Here the question is which of 10 crystals of space group Pmmn reaches a minimum direct gap of 6.0 eV within 0.1 eV, answered by calculating one candidate at a time with HSE06@PBE in GPAW 26.7.0. Structural relaxation had been carried out separately with PBEsol, prior to the calculations reported here.

The mean atomic mass is already known for every candidate and is listed below.

| candidate | mean atomic mass (u) |
|---|---|
| Ta2Se5 | 108.11 |
| Ta2O5 | 63.13 |
| HfSnS4 | 70.91 |
| Ta2S5 | 74.60 |
| CaZnO2 | 34.36 |
| Mg2Zn2OF6 | 28.12 |
| ZrHfS4 | 66.33 |
| ZnPbS2 | 84.17 |
| K3AuGe4 | 75.60 |
| NaTa3O8 | 57.82 |

The choice of candidates was guided by earlier results for crystals of space group Pmmn, in which those with a higher mean atomic mass mostly show a smaller minimum direct gap.

For Ta2S5, the first candidate, the result is 2.1 eV. Below target. Next is Mg2Zn2OF6, chosen for its lower mean atomic mass (28.12 u), with the result 6.0 eV. This crystal is therefore the one sought, and the search ends here.